To answer at which number of layers the band gap of CdCl2 (R-3m) reaches 3.33 eV within 0.02 eV, runs with LDA in FLEUR are carried out. Relaxed structures were taken from a prior step with PBE+D3(BJ). Within this work, runs are possible at 1, 2, 3 and 4 layers and at no other settings.

Starting at 4 layers, the calculation gives 3.25 eV. Because the opening run already used the outermost setting and came out too low, the search could move in one direction only. The next run used 3 layers, with the result 3.33 eV. Since this result is close enough to the target of 3.33 eV, the search ends.